The question was which of 11 crystals that contain cadmium had a minimum direct gap of 1.08 eV, within 0.08 eV. We calculated the minimum direct gap one candidate at a time, with HSE06@PBE in GPAW. Before these calculations, the structures were relaxed with r2SCAN.

The mean atomic mass did not need calculating. It was known for all candidates, as follows.

| candidate | structure | mean atomic mass (u) |
|---|---|---|
| Cd3Se2S | Cm | 88 |
| Zn3CdTe2Se2 | Pm | 90 |
| ZnCdGe4O10 | Amm2 | 39 |
| ZnCd3S4 | Pm | 66 |
| Cd4HgTe5 | I-4 | 129 |
| Zn2CdS3 | Cmc2_1 | 57 |
| HfCd4SnO8 | P2/m | 62 |
| Mg3Zn2CdS6 | Pm | 42 |
| MgCdSnO3 | Pmm2 | 51 |
| Zn2Cd4Se5S | P3m1 | 84 |
| Cd4Te3Se | Cm | 114 |

For crystals that contain cadmium, earlier data linked mean atomic mass and minimum direct gap. A higher mean atomic mass mostly came with a smaller minimum direct gap. That guided which candidate we tried.

1. We started with Zn2CdS3. It gave 2.84 eV.
2. That was too high. So a crystal with a higher mean atomic mass came next: Cd4Te3Se, with 114 u. It gave 1.14 eV.

That was within the tolerance, so this crystal was the one sought. No more crystals were tried.